### A survey of crystals of two elements in pursuit of a target volume per atom

One at a time, 11 crystals of two elements are examined with AM05 in VASP to find a crystal whose volume per atom comes to 13.25 Å³, within 0.40 Å³. The candidates are listed below together with their mean atomic mass, which is known beforehand.

```
candidate    structure  mean atomic mass (u)
Cu3N         ReO3 type                  51.2
SnO2            rutile                  50.2
CoO            WC type                  37.5
PtRh         rock salt                 149.0
GaP        zinc blende                  50.3
TaN          rock salt                  97.5
ZrS          rock salt                  61.6
Cu3Au       Cu3Au type                  96.9
AlN           wurtzite                  20.5
InPd         CsCl type                 110.6
PbS               Cmcm                 119.6
```

Earlier results for crystals of two elements show that those with a higher mean atomic mass mostly also have a larger volume per atom, and this guides the choice among the candidates.

Beginning with SnO2, the volume per atom is found to be 12.22 Å³.

The last result lies below the target, which points to a crystal with a higher mean atomic mass. ZrS, at 61.6 u, produces 17.19 Å³.

A linear estimate from the last two results gives a mean atomic mass of about 52.6 u. Cu3N is nearest among those left. Its mean atomic mass is 51.2 u, and it gives 13.42 Å³.

This crystal fulfils the requirement, and no further candidates need to be examined.